Among 8 crystals that contain palladium, we want one with a formation energy of -0.288 eV/atom, give or take 0.030 eV/atom. The calculations use SevenNet-0 in SevenNet 0.13.0 and treat one candidate per run. Earlier calculations have already provided the volume per atom of these candidates. They are listed here.

```
candidate,volume per atom (Å³)
In4Ni6AuPd (Pmm2),16.653
CuPdSn2 (Pnnm),20.070
Sr2InPd2 (C2/c),26.427
Hf3CoPd2Ge3 (Amm2),16.533
MnPdAs (P-62m),16.074
Sr3CaIn2Pd4 (P1),25.695
MnNi5PdPt (Pmmm),12.321
La2GaPd2As (Imm2),23.237
```

Among crystals that contain palladium, a larger volume per atom has mostly gone with a lower formation energy in earlier results, and the search uses this to choose the next candidate.

We start with MnPdAs, which gives -0.257 eV/atom.

The result is above the target. We move to a crystal with a larger volume per atom, In4Ni6AuPd at 16.653 Å³, and obtain -0.078 eV/atom.

The result for In4Ni6AuPd does not follow the rule of thumb and moves away from the target. We keep in mind that the volume per atom is not the only factor and go on. Since the value is too high, we pick La2GaPd2As, whose volume per atom is larger at 23.237 Å³. The calculation gives -1.046 eV/atom.

The target lies above this result, so the search continues with CuPdSn2, which has a smaller volume per atom of 20.070 Å³. It yields -0.300 eV/atom.

Since this matches -0.288 eV/atom within the tolerance, the search ends with this crystal.